Which of 12 crystals that contain lead has a band gap of 1.565 eV, within 0.100 eV? The band gap is calculated for one candidate at a time, with RPBE in GPAW 26.7.0. The crystal structures had been relaxed with PBEsol before these calculations. The table lists the candidates with their known mean atomic mass.

| candidate | structure | mean atomic mass (u) |
|---|---|---|
| Ti2SnPb3O9 | P4/mmm | 65 |
| TiSnPbC | P3m1 | 96 |
| PdPb2 | I4/mcm | 174 |
| Au4Pb2SbAs3 | Cm | 155 |
| HfPbO3 | cubic perovskite | 87 |
| Ge2Pb4TeSe4S | Amm2 | 121 |
| CsPbBr3 | cubic perovskite | 116 |
| Hf2SnPb3O9 | P4/mmm | 83 |
| Ba2CaTi4PbO12 | I4mm | 45 |
| CdPb2SeS2 | P-3m1 | 112 |
| HfRuPb2O6 | C2/m | 79 |
| PbZrO3 | P4mm | 69 |

In crystals that contain lead, the mean atomic mass and the band gap mostly move in opposite directions, as earlier results show. Those with a higher mean atomic mass thus tend to have a smaller band gap. This guided the search.

The first calculation, for Ba2CaTi4PbO12, gives 1.876 eV. This is too high. A crystal with a higher mean atomic mass is next. This is Ti2SnPb3O9, with a mean atomic mass of 65 u. It gives 1.790 eV. From the last two results, a linear estimate gives a mean atomic mass of about 117 u. The next candidate is CsPbBr3, with 116 u. It gives 1.571 eV. This is the crystal that was looked for. No further crystals were checked.